## Choice of biaxial strain in the (001) plane for a target mean nearest-neighbour distance in Cu2AuSn3 (Cm)

For Cu2AuSn3 (Cm), the mean nearest-neighbour distance is to be brought to 2.608 Å, within 0.001 Å, by choice of biaxial strain in the (001) plane. Each run is a calculation with r2SCAN in the unnamed plane-wave code. The set of settings for which results can be obtained is limited to -1.5, -0.75, 0, +0.75 and +1.5 %.

The search begins at 0 %, where the value is 2.613 Å.

The value so far is too high. Since stretching a crystal usually moves its atoms apart, the next run uses -0.75 %. It gives 2.608 Å.

The tolerance is met, so no further run is needed.